We look for a density of 3.678 g/cm³, within 0.200 g/cm³, among 12 crystals of space group F-43m. One crystal is calculated at a time. The method is SevenNet-l3i5, and the program is SevenNet.

The table below gives the known mean atomic mass of every candidate.

```
candidate	mean atomic mass (u)
ZrZnNi4	65
Be4GaRe	49
MgAl4SnO8	27
BaSrTiNbO6	46
Fe2NiSn	72
LiMgPtSn	86
BaNaZrTaO6	53
NaLiTi4O8	25
BaSrHfNbO6	59
BaSrCrBiSe6	96
Lu4MgHgS8	84
BaSrZrNbO6	51
```

Among crystals of space group F-43m, a higher mean atomic mass usually goes with a higher density. The search uses this to pick the next candidate.

1. Candidate one is BaSrCrBiSe6. Its calculated density is 5.457 g/cm³.
2. The last result is too high. A lower mean atomic mass should help, so Fe2NiSn (72 u) is calculated. It gives 8.875 g/cm³.
3. The result for Fe2NiSn moved away from the target, against the rule of thumb. So the mean atomic mass is not all that counts. The search goes on. To bring the result down, a crystal with a lower mean atomic mass is chosen, namely NaLiTi4O8 at 25 u, and it yields 3.649 g/cm³.

This crystal meets the target. No further candidates were checked.